The question here is which of 11 crystals that contain selenium reaches a band gap of 2.30 eV, within 0.10 eV. Candidates are calculated one after the other with HSE06+D3(BJ), using the unnamed code. The table below lists the mean atomic mass of each candidate, which was known before the search began.

| candidate | structure | mean atomic mass (u) |
|---|---|---|
| Ga2Se2S3 | C2/m | 56.2 |
| Ga4SeS3 | Cm | 56.8 |
| PdSe2 | Pnnm | 88.1 |
| HgSe | P3_221 | 139.8 |
| PH2SeC8F3 | P-1 | 17.7 |
| H3SeC4 | P2_1/c | 16.3 |
| Ga4Se3S | Cm | 68.5 |
| Hf3SeS5 | R3 | 86.1 |
| ZnSiSe3 | R-3 | 66.1 |
| Se3C4N5 | P-1 | 29.6 |
| La2SeCl2F2 | R-3m | 66.5 |

Within crystals that contain selenium, previous results show an opposite trend between the two properties: as the mean atomic mass increases, the band gap mostly decreases. The next candidate is chosen with this in mind.

The search starts with Ga2Se2S3, whose band gap turns out to be 1.64 eV. Too low, so the next choice is PH2SeC8F3, whose mean atomic mass is lower (17.7 u). The result is 2.01 eV. To bring the result up, the search picks a crystal with a lower mean atomic mass: H3SeC4 (16.3 u). It gives 3.16 eV. This search did not find a matching crystal in three runs. Its results, read together with the search rule, place the wanted mean atomic mass between 16.3 u and 17.7 u. No untried candidate has a mean atomic mass within those bounds. The closest value obtained was 2.01 eV, for PH2SeC8F3.